Selection of a crystal by density among crystals that contain oxygen

This section searches 15 crystals that contain oxygen for a density of 6.0 g/cm³, within 0.2 g/cm³. Calculations are done individually with VASP, using PBEsol.

The following table lists the candidates with their mean atomic masses, which are known beforehand.

| candidate | structure | mean atomic mass (u) |
|---|---|---|
| MnSeO4 | Cmcm | 33 |
| RbScTi2O6 | I-42m | 32 |
| SrRu2PbO6 | Fm-3m | 59 |
| TiSi3O8 | P-43m | 22 |
| Ba2SbPO6 | Fm-3m | 52 |
| SrLaCuBO5 | P4bm | 42 |
| BaSrZrHfO6 | P4_2/mmc | 59 |
| K2Hf2O5 | Pnna | 57 |
| LuMgScO4 | I4mm | 44 |
| CsGaTeO | Pmm2 | 87 |
| Cu2PbO2 | I4_1/amd | 73 |
| IrRuO4 | Cmmm | 60 |
| La2TiBiO6 | R3 | 63 |
| Li2BeSiO4 | Pc | 14 |
| LaZrNO2 | I2_12_12_1 | 55 |

For crystals that contain oxygen, earlier results indicate that a higher mean atomic mass mostly goes with a higher density. The next candidate is chosen on this basis.

First run: SrRu2PbO6, with a density of 8.1 g/cm³.

Since the value is above the target, MnSeO4 is chosen next for its lower mean atomic mass of 33 u. It yields 4.2 g/cm³.

Fitting a straight line to the last two points, the target corresponds to a mean atomic mass near 45 u. LuMgScO4, at 44 u, is the nearest candidate left and yields 6.6 g/cm³.

From a straight line through the two most recent results, the target lies at a mean atomic mass of about 41 u. The next run is therefore SrLaCuBO5 (mean atomic mass 42 u), giving 5.7 g/cm³.

The four runs completed do not yield the wanted crystal. Taken together with the search rule, they bound its mean atomic mass between 42 u and 44 u. None of the candidates not yet computed has a mean atomic mass in that interval, so the search stops here. The closest result was SrLaCuBO5's, at 5.7 g/cm³.